Determination of the biaxial strain in the (100) plane that gives Sn3TeSeS (I4mm) the required volume per atom

The aim is to find the biaxial strain in the (100) plane at which the volume per atom of Sn3TeSeS (I4mm) reaches 27.973 Å³, within 0.060 Å³. This is determined by calculations with PBEsol in VASP. Runs can be carried out at -2, -1, 0, +1 and +2 % only.

An initial calculation at 0 % yields 27.340 Å³. At this stage the result is too low. It is known that stretching a crystal usually gives it more volume. The search therefore moves to +2 %, where the calculated value is 28.013 Å³.

The deviation from 27.973 Å³ is within the tolerance. The search is therefore complete after two runs. By interpolation between the runs, exactly 27.973 Å³ corresponds to a setting of approximately +1.88 %.